**Finding the biaxial strain in the (001) plane at which WMoSe2S2 (Pm) reaches a set band gap**

The task is to find the biaxial strain in the (001) plane at which WMoSe2S2 (Pm) has a band gap of 0.45 eV, to within 0.02 eV. I use rev-vdW-DF2 in CP2K for the runs. The geometries come from a prior relaxation carried out with r2SCAN+D3(BJ). Only the following settings can be used for a run: 0, +1, +2 and +3 %.

Starting at 0 %, I get 0.76 eV. Because the first run, at the end of the range, gave a value that was too high, I could only move in one direction. I chose +2 % and obtained 0.44 eV. This result is close enough to the target of 0.45 eV, and I end the search after two runs. Between the runs, the value would pass exactly 0.45 eV near +1.94 %.